Which pressure gives Ca2ZrSnO6 (Fm-3m) a mean nearest-neighbour distance of 2.19 Å, within 0.01 Å? Runs with PBEsol in Quantum ESPRESSO settle the question. Calculations are available only at the following settings: 0, 5, 10, 15 and 20 GPa.

At 20 GPa, the first run yields 2.12 Å.
The result is too low, and because pressure usually brings the atoms closer together, the next setting is 10 GPa. It yields 2.15 Å.
The last two runs, joined by a straight line, meet the target at about -3.3 GPa. The run at 0 GPa, the nearest available, gives 2.19 Å.
The result meets the target of 2.19 Å within the tolerance, so no further run is needed. The search took three runs.